Which of these 14 crystals of space group Amm2 reaches a net spin moment per atom of 1.43 μB, within 0.07 μB? Candidates are calculated singly with PBEsol in GPAW.

Below, density of states near the Fermi level for each candidate, taken from earlier calculations.

```
candidate	DOS within 0.2 eV of the Fermi level (states/eV per atom)
TaVS5	0.551
Co5PdSiGe2	0.876
Co5IrW2	0.755
Co7Rh	1.011
Ti3Mn3InAs	0.800
Fe3Co7	1.310
FeCoNi	0.938
Nb2CrWN4	0.384
TiNbAl3Co	0.753
Fe2CoNi2Pd3	0.681
Co3Cu3Sn2	0.904
CoPt5Si2Ge	0.524
VPb2SbO6	0.300
Fe5Co3NiPt	1.066
```

Earlier results for crystals of space group Amm2 show density of states near the Fermi level and net spin moment per atom mostly rising together: a higher density of states near the Fermi level, a larger net spin moment per atom. The next candidate is chosen accordingly.

First, Co3Cu3Sn2. Its net spin moment per atom comes out as 0.23 μB.

The result is below the target, so we move to a higher density of states near the Fermi level and take Fe5Co3NiPt, at 1.066 states/eV per atom. Result: 1.80 μB.

The last two results, on a straight line, meet the target at a density of states near the Fermi level of about 1.028 states/eV per atom. Nearest among those left: Co7Rh, 1.011 states/eV per atom, giving 1.46 μB.

This crystal meets the tolerance and ends the search.